This section locates the biaxial strain in the (0001) plane at which the calculated in-plane stress of LiNbO3 (R3c) equals 2.730 GPa, within 0.600 GPa. All runs use PET-MAD-S 1.6 in UPET 0.3.1. Calculations are available only at -3, -1.5, +1.5 and +3 %.

Starting from -3 %, the calculation gives -7.043 GPa. The value obtained so far is too low. It is known that more stretching needs more tensile stress, so the search moves to +1.5 % and obtains 3.066 GPa. The result is close enough to the target of 2.730 GPa, so no further runs are needed.